Which of 15 crystals that contain arsenic has an effective electron mass of 0.608 mₑ, to within 0.020 mₑ? We calculate the effective electron mass with LAK in VASP 6.6.1, one candidate at a time. The atomic positions and cell shapes come from an earlier relaxation with r2SCAN. Earlier calculations have already provided the minimum direct gap for all candidates. They are collected in the following table.

| candidate | structure | minimum direct gap (eV) |
|---|---|---|
| Al8As5P3 | P2 | 2.183 |
| Sr3AlAs3 | Cmce | 1.464 |
| In8As5P3 | P2 | 0.903 |
| In8As5P3 | Pm | 0.872 |
| Al3In2As3P2 | R3m | 1.887 |
| GaAlAs2 | Cm | 1.815 |
| SnAsPS6 | R3 | 1.021 |
| AlGaSbAs | Cm | 0.535 |
| Al5InSb4As2 | P3m1 | 0.965 |
| AlIn5As6 | Cm | 0.866 |
| B5Sb3As2 | Imm2 | 1.202 |
| AgHgAsS3 | Cc | 1.769 |
| In5As4P | Imm2 | 0.713 |
| AlGaIn2Sb2As2 | Cm | 0.585 |
| AlIn2AsN4 | I-4 | 0.928 |

We let earlier results for crystals that contain arsenic guide the choice. In those, a larger minimum direct gap mostly came with a larger effective electron mass.

We begin with AlGaSbAs, for which the calculation gives 0.100 mₑ. The value lies below the target. Moving to a larger minimum direct gap, we calculate AgHgAsS3, whose minimum direct gap is 1.769 eV, and get 0.654 mₑ. Since we are above the target, we choose a crystal with a smaller minimum direct gap. Sr3AlAs3, at 1.464 eV, gives 0.595 mₑ. This value is within the tolerance, so this crystal is the one we wanted.